At which biaxial strain in the (001) plane does the mean nearest-neighbour distance of Si5Ge4PbC2 (Cm) come to 2.163 Å, within 0.001 Å? This is determined with PET-OMat-S in UPET. Calculations are available for 0, +0.5, +1 and +1.5 % only.

The first calculation, at +0.5 %, results in 2.155 Å. It is known that stretching a crystal usually moves its atoms apart. As the current value is too low, +1.5 % is run next and gives 2.163 Å. This result lies within the tolerance, so no further runs are made.